## Electron affinity across films with (110) faces: locating a target value

The question is which of 12 films with (110) faces has an electron affinity of 1.58 eV, within 0.10 eV. The electron affinity is calculated with revPBE in GPAW 26.7.0, one candidate at a time. All structures were first relaxed with PBEsol and then used for these calculations. Earlier calculations provide the band gap of all candidates, as summarized below.

\begin{tabular}{lrrr}
\hline
candidate & crystal structure & film & band gap (eV) \\
\hline
ZrO2(110) & I4\_1/amd & 5.7 Å & 3.764 \\
PbSe(110) & rock salt & 8.6 Å & 1.111 \\
GaP(110) & zinc blende & 5.8 Å & 0.434 \\
CaYAsS(110) & P4/mmm & 11.4 Å & 0.342 \\
CdGeAs2(110) & – & 8 Å, As at the surface & 0.612 \\
CsCl(110) & CsCl type & 14.4 Å & 4.432 \\
Zn2TeSe(110) & – & 8 Å, Te at the surface & 1.807 \\
WSnTe2S2(110) & Imm2 & 5.4 Å & 0.543 \\
NaCl(110) & rock salt & 15.8 Å & 4.551 \\
Zn2SeO(110) & – & 8 Å, O at the surface & 0.640 \\
NiS2(110) & Pa-3 & 3.9 Å & 0.168 \\
AgGaS2(110) & I-42d & 4.0 Å & 2.585 \\
\hline
\end{tabular}

Among films with (110) faces, a larger band gap mostly goes with a smaller electron affinity, according to earlier results. The search uses this trend to pick the next candidate.

1. For AgGaS2(110), the first candidate, the result is 3.58 eV.
2. A value that is too high calls for a larger band gap, so NaCl(110), whose band gap is 4.551 eV, is calculated next, giving 1.60 eV.

With this result the crystal sought is found, and no further candidates are examined.